### Selecting one of the crystals of 5 elements by its mean nearest-neighbour distance

The question is which of the 14 crystals of 5 elements reaches a mean nearest-neighbour distance of 2.33 Å within 0.02 Å. Each candidate gets its own calculation with PBE in CP2K. For all candidates the mean atomic mass is known in advance.

| candidate | mean atomic mass (u) |
|---|---|
| Zr3HfNb2C3N3 (Pm) | 59.67 |
| AlGaIn2SbAs3 (R3m) | 84.11 |
| CoNi2PtSi2Ge2 (Pm) | 71.60 |
| CaMgWMoO8 (I-4) | 39.35 |
| Na2BiSbSeS3 (Imm2) | 68.98 |
| BaSrTiPbO6 (Cm) | 57.60 |
| Ni2PdPtIr4Si8 (Cm) | 88.28 |
| CaTi2PbSO5 (Amm2) | 45.51 |
| ZrHf2Ti3C2N4 (Amm2) | 55.99 |
| Ti4Ni4Si2GeSn (Pm) | 56.15 |
| TaW2MoCN3 (P3m1) | 87.33 |
| Bi3SbPClO4 (Cm) | 87.91 |
| BaSrTiSnO6 (F-43m) | 48.75 |
| Co2Ni4PtIrSi8 (Pm) | 60.29 |

In crystals of 5 elements, mean atomic mass and mean nearest-neighbour distance mostly rise together, according to earlier results. So a higher mean atomic mass points to a larger mean nearest-neighbour distance. This guides the choice.

1. The first candidate is Bi3SbPClO4. Its mean nearest-neighbour distance comes out at 2.38 Å.
2. The result is above the target, so a crystal with a lower mean atomic mass comes next. This is AlGaIn2SbAs3, with 84.11 u. Its result is 2.57 Å.
3. The result for AlGaIn2SbAs3 moved away from the target, against the rule of thumb. So the mean atomic mass is not all that counts. The search goes on. Since the result exceeds the target, Na2BiSbSeS3 follows, with a lower mean atomic mass of 68.98 u, and yields 2.82 Å.
4. The rule of thumb fails for Na2BiSbSeS3, since the result moved away from the target. More than the mean atomic mass plays a role. The search goes on. To bring the value down, a candidate with a lower mean atomic mass is taken: CaMgWMoO8, at 39.35 u. The result is 1.90 Å.
5. A straight line through the last two results puts the target at a mean atomic mass of about 53.20 u. Of the candidates left, ZrHf2Ti3C2N4 is closest, at 55.99 u. It gives 2.17 Å.
6. By a straight line through the last two results, the target lies near a mean atomic mass of 65.85 u. Co2Ni4PtIrSi8 comes closest among the rest (60.29 u) and gives 2.32 Å.

This is the crystal that was sought. The search ends.